**Finding the thickness of a film with (11-20) faces that gives GaAlAs2 (R3m) a target minimum direct gap**

We ask at which thickness of a film with (11-20) faces the minimum direct gap of GaAlAs2 (R3m) reaches 1.38 eV, within 0.03 eV. We answer this with PBE calculations in SIESTA. The crystal structures were relaxed beforehand with PBEsol. Calculations are available only at 4, 8, 12 and 16 Å.

The initial setting is 16 Å. It yields 1.28 eV.

At the edge of the available range, the first setting gives a value below the target. The search is thus restricted to one side. Setting 12 Å is tried next and yields 1.38 eV. It matches 1.38 eV within the tolerance. The search ends after two runs.